Screening crystals of three elements for a given effective hole mass

The search covers 9 crystals of three elements, with the goal of an effective hole mass of 0.367 mₑ to within 0.030 mₑ. Candidates are calculated one by one with PBEsol+D3 as implemented in PySCF 2.15.1. Structural relaxation was done separately, with PBEsol, before the properties were calculated. For each candidate, the band gap has already been calculated. These values are given in the table that follows.

```
candidate         band gap (eV)
CsK3I4 (Pm-3m)             3.58
ZnCd3Se4 (P-43m)           0.58
Cs3KI4 (Pm-3m)             3.68
BaSeS3 (P2_1/m)            0.70
ZnCd3Te4 (P-43m)           0.79
B12SbP (R3m)               2.57
Al6AsP5 (P3m1)             1.15
ZnCd3S4 (P-43m)            1.15
Al3As2P (Cmc2_1)           1.73
```

Earlier results for crystals of three elements show that those with a larger band gap mostly have a larger effective hole mass. This guides the choice of candidates.

The first candidate is Cs3KI4, whose effective hole mass comes out as 1.024 mₑ. This is too high, so the next candidate should have a smaller band gap: Al6AsP5, with 1.15 eV. It gives 0.378 mₑ. That result is within the tolerance, so this is the crystal that was sought.